# A target work function among films that contain germanium

Target: a work function of 4.826 eV, within 0.050 eV, among 14 films that contain germanium. Candidates were calculated one by one with PBEsol in VASP 6.6.1. Previous calculations provide the mean nearest-neighbour distance for every candidate, listed below.

| candidate | crystal structure | film | mean nearest-neighbour distance (Å) |
|---|---|---|---|
| Si2GeSn(010) | Cm | 5.1 Å | 2.5362 |
| Fe5Si2Ge3(10-10) | – | 7 Å, Si at the surface | 2.3648 |
| AlNi2Ge(110) | – | 8 Å, Ge at the surface | 2.4575 |
| IrRuGe2(010) | Pmn2_1 | 5.9 Å | 2.4911 |
| Nb3V2W3Si6Ge4(100) | – | 12 Å, V at the surface | 2.6173 |
| LaGaGe(11-20) | – | 8 Å, Ge at the surface | 2.7383 |
| TiNiGe(010) | Pnma | 3.7 Å | 2.3565 |
| TiTaSiGe(11-20) | – | 7 Å, Ge at the surface | 2.4988 |
| Ni2SiGe(001) | P2_1 | 4.6 Å | 2.3313 |
| GeSnSb2(110) | I-42d | 5.7 Å | 2.7312 |
| TiNbGe2(010) | Cmmm | 9.4 Å | 2.6047 |
| PtIrSiGe(010) | P2_1/m | 5.4 Å | 2.3791 |
| Ba2Si3Ge(010) | Imm2 | 9.4 Å | 2.6610 |
| CdGeAsP(11-20) | R3m | 6.2 Å | 2.3628 |

For films that contain germanium, earlier results show that a larger mean nearest-neighbour distance mostly goes with a smaller work function. The choice of candidate follows this.

The search starts with TiTaSiGe(11-20), giving 4.594 eV.

Too low. A smaller mean nearest-neighbour distance should help, so AlNi2Ge(110) (2.4575 Å) comes next, giving 4.836 eV.

This crystal matches the target of 4.826 eV, and the search stops.